# Looking for a target band gap among crystals of space group I4_1md that contain sulfur

Out of 9 crystals of space group I4_1md that contain sulfur, we want the one with a band gap of 1.23 eV, give or take 0.06 eV. Each candidate gets its own PBEsol run in VASP. Each candidate has a known volume per atom from earlier calculations. They are listed below.

| candidate | volume per atom (Å³) |
|---|---|
| BaSrS3 | 26.28 |
| Sr2S3 | 24.14 |
| Ba2S3 | 27.55 |
| VGeS4 | 18.53 |
| NbS | 15.13 |
| In2TeS2 | 31.06 |
| GdAgSeS | 22.71 |
| V2SO2 | 14.09 |
| Ga2TeS2 | 25.12 |

For crystals of space group I4_1md that contain sulfur, a larger volume per atom mostly goes with a larger band gap. That is what earlier results show. So it guides our choice.

1. Let's begin with VGeS4. We get 0.00 eV.
2. Below target. Next is Ba2S3, whose volume per atom is larger, at 27.55 Å³. We get 1.49 eV.
3. Put a straight line through the last two results. It puts the target at a volume per atom of about 25.98 Å³. Of those left, BaSrS3 comes closest, at 26.28 Å³. It gives 1.39 eV.
4. Draw a straight line through the last two results. Target at a volume per atom of about 24.25 Å³. So we take Sr2S3, whose volume per atom is 24.14 Å³. That gives 1.20 eV.

So this is the crystal we were looking for.